Which of 13 crystals that contain iron has a maximum zone-centre phonon frequency without LO shift of 179 cm⁻¹, within 20 cm⁻¹? We calculate the maximum zone-centre phonon frequency without LO shift one candidate at a time with PBE in the unnamed plane-wave code.

For every candidate, the mean atomic mass is known in advance. The table lists it.

```json
[
  {"candidate": "FeSb3", "structure": "Im-3", "mean atomic mass (u)": 105.3},
  {"candidate": "Ta2MnFe", "structure": "P4/mmm", "mean atomic mass (u)": 118.2},
  {"candidate": "FeNi4Ir2Ge", "structure": "P4/mmm", "mean atomic mass (u)": 93.5},
  {"candidate": "Fe3Co2Ni", "structure": "P-3m1", "mean atomic mass (u)": 57.3},
  {"candidate": "MnFeW2", "structure": "P4/mmm", "mean atomic mass (u)": 119.6},
  {"candidate": "FeSbO3", "structure": "R3c", "mean atomic mass (u)": 45.1},
  {"candidate": "CrFeO3", "structure": "R-3", "mean atomic mass (u)": 31.2},
  {"candidate": "AlGaFe2", "structure": "P4/mmm", "mean atomic mass (u)": 52.1},
  {"candidate": "Fe2NiPt", "structure": "P2/m", "mean atomic mass (u)": 91.4},
  {"candidate": "Fe3Pb", "structure": "Fm-3m", "mean atomic mass (u)": 93.7},
  {"candidate": "Ba2FeMoO6", "structure": "Fm-3m", "mean atomic mass (u)": 52.2},
  {"candidate": "InFe2Co4Sb", "structure": "R-3m", "mean atomic mass (u)": 73.0},
  {"candidate": "VFeB2", "structure": "Amm2", "mean atomic mass (u)": 32.1}
]
```

For crystals that contain iron, earlier results show that the maximum zone-centre phonon frequency without LO shift mostly falls as the mean atomic mass rises, with a higher mean atomic mass giving a lower maximum zone-centre phonon frequency without LO shift. This steers the search.

1. For Ba2FeMoO6, the first candidate, we get 672 cm⁻¹.
2. We are above the target and move to a higher mean atomic mass: MnFeW2, at 119.6 u, yields 183 cm⁻¹.

This crystal is the one the search looks for, so it ends here.